We search 12 crystals that contain chromium for a density of states near the Fermi level of 0.47 states/eV per atom, with a tolerance of 0.02 states/eV per atom, calculating one candidate at a time with LDA in VASP. Each crystal structure was first relaxed with PBEsol, and the calculations were then performed on the relaxed structures. Each candidate is listed below together with its mean atomic mass, which is known in advance.

| candidate | structure | mean atomic mass (u) |
|---|---|---|
| CrSnF6 | R-3 | 36 |
| CrCdTe2 | R3m | 105 |
| CrMoB8 | C2/m | 23 |
| Cr6AlGa | Pm-3 | 51 |
| TaCrN2 | R-3m | 65 |
| ZrTiCrN3 | P3m1 | 39 |
| ZnCrTe2 | R-3m | 93 |
| Cr2NiS4 | C2/m | 42 |
| VCrS4 | Cmmm | 39 |
| MnCrB7C | Pm | 19 |
| Hf2Ti2CrN5 | Imm2 | 57 |
| KCrF3 | cubic perovskite | 30 |

Among crystals that contain chromium, a higher mean atomic mass has mostly gone with a higher density of states near the Fermi level in earlier results. This helps us decide which candidate to try.

The first candidate is CrMoB8, whose density of states near the Fermi level comes out at 0.11 states/eV per atom. The value lies below the target, and the next choice is therefore TaCrN2, with a higher mean atomic mass of 65 u. Its result is 0.48 states/eV per atom. As this falls within the tolerance, the search ends with this crystal, after two runs in total.